The pressure is sought at which KNbO3 (R3m) has a band gap of 3.800 eV, to within 0.010 eV. The band gap is calculated with HSE06@PBE using GPAW. Structural relaxation preceded these calculations and was carried out with PBEsol. Runs can be performed at 0, 2, 4 and 6 GPa, and at no other setting.

A first calculation at 0 GPa gives 3.996 eV.

The first run used the extreme setting at one end of the available range, and its value was already too high. Only settings on one side of it could therefore bring the value down, and the next run used 2 GPa, which gave 3.916 eV.

The linear estimate from the last two runs is about 4.9 GPa. The run is made at 4 GPa, the nearest available setting, and gives 3.854 eV.

From a straight line through the two latest runs, the target lies at about 5.7 GPa. The nearest setting available is 6 GPa. It gives 3.800 eV.

This is within the tolerance, and the search was stopped after four runs.